## A target bulk modulus in crystals of four elements

Out of 11 crystals of four elements, we want the one with a bulk modulus of 75.2 GPa, give or take 6.0 GPa. Each candidate gets its own MACE-MPA-0 run in MACE.

Earlier calculations gave the volume per atom for every candidate. The table lists them.

```
candidate	structure	volume per atom (Å³)
MgZn3Cd3O7	Cm	14.13
YTiFe2Co2	Imm2	14.35
Sc3AlGaN5	Cm	10.56
GdTlTeSe	R3m	33.17
V4InAuSe8	F-43m	22.65
Li4SiGeO6	Cm	10.69
LaTa2AlO8	Cm	14.82
ScInFeS4	Imma	21.28
Zn2Al3GaO8	Cm	10.37
Mg5MnTe4Se2	Cm	31.73
Ba2NbAsO6	P4/mmm	14.70
```

We look at earlier results for crystals of four elements. Those with a larger volume per atom mostly show a lower bulk modulus. So we choose with that in mind.

Start with V4InAuSe8. It comes out at 65.7 GPa.

Too low. So next we want a smaller volume per atom. That's LaTa2AlO8, at 14.82 Å³. It gives 123.3 GPa.

Linear estimate: a volume per atom of about 21.36 Å³. Closest remaining: ScInFeS4, at 21.28 Å³. Value: 77.2 GPa.

That is close enough to 75.2 GPa. We are done after three runs.